### Crystals that contain lanthanum screened for a given minimum direct gap

Which of 10 crystals that contain lanthanum has a minimum direct gap of 3.3 eV, within 0.1 eV? Candidates were calculated one at a time with PBE in ABINIT. The structures used here came from an earlier relaxation with PBEsol.

The candidates, with their mean atomic mass as already known:

```
candidate           mean atomic mass (u)
Ba2LaAg5S6 (C2/m)                  81.81
La2LuScO6 (Pm)                     59.37
Ba2LaAg5Te6 (C2/m)                122.75
La2O3 (P-3m1)                      65.16
LaLuAl2O6 (R32)                    46.38
La2ScAlO6 (Pm)                     44.58
La2Br3Cl3 (Pm)                     77.99
LaAl2BiO6 (R32)                    49.78
La2SO2 (P-3m1)                     68.38
LaYAl2O6 (Imm2)                    37.78
```

Among crystals that contain lanthanum, earlier results had shown that the minimum direct gap was mostly smaller where the mean atomic mass was higher. The candidates were picked with this in mind. For LaYAl2O6, the first candidate, the minimum direct gap came out as 4.2 eV. Being too high, the result pointed to a higher mean atomic mass. La2LuScO6 (59.37 u) was calculated next and gave 3.6 eV. By a straight line through the last two points, the target lay at a mean atomic mass of about 70.17 u. Among the remaining candidates La2SO2 was nearest (68.38 u) and gave 3.3 eV. Its result matched 3.3 eV within the tolerance, which made it the crystal looked for.